We want a mean nearest-neighbour distance of 2.7466 Å for KNbSe2 (P6_3/mmc), within 0.0010 Å. The setting to change is the biaxial strain in the (0001) plane. All runs are PET-OMAD-S calculations in UPET 0.3.1. The choice is limited to -3, -2, -1 and 0 %. A run at a setting in between is not possible.

The first setting is 0 %. It gives 2.7557 Å.

From physics we know that stretching a crystal usually moves its atoms apart. The current value is too high, so we move to −1 %. The result is 2.7471 Å.

That is close enough. −1 % gives 2.7471 Å, which matches the target of 2.7466 Å.